The search is for a crystal among 8 crystals that contain tantalum whose density of states near the Fermi level is 0.9 states/eV per atom, within 0.1 states/eV per atom. Candidates are calculated one at a time with optB86b-vdW in VASP 6.6.1.

The table below lists the mean nearest-neighbour distance of each candidate, taken from calculations made earlier.

| candidate | mean nearest-neighbour distance (Å) |
|---|---|
| Hf2TaN (Cmmm) | 2.1951 |
| TaCrC2 (P4/mmm) | 2.1622 |
| TaMoC2 (P4/mmm) | 2.2065 |
| TaAg3 (Cu3Au type) | 2.9165 |
| Ta5Mo3 (P4/mmm) | 2.7665 |
| TaWC2 (P4/mmm) | 2.2043 |
| Ta2Al5Rh (P4/mmm) | 2.7300 |
| TaB2 (P6/mmm) | 2.0043 |

Earlier results for crystals that contain tantalum show that those with a larger mean nearest-neighbour distance mostly have a higher density of states near the Fermi level. This relation guides the choice among the candidates.

TaWC2 is taken first, with a result of 0.4 states/eV per atom. Too low a result calls for a larger mean nearest-neighbour distance. The choice falls on Ta2Al5Rh, whose mean nearest-neighbour distance is 2.7300 Å, and it gives 0.6 states/eV per atom. This is too low, so a crystal with a larger mean nearest-neighbour distance comes next: TaAg3, with a mean nearest-neighbour distance of 2.9165 Å. It gives 1.8 states/eV per atom. By a linear estimate, a mean nearest-neighbour distance of about 2.7766 Å should meet the target. Among the remaining crystals, Ta5Mo3 lies nearest with 2.7665 Å. Its result is 0.9 states/eV per atom. The value matches 0.9 states/eV per atom within the tolerance, so this is the crystal sought.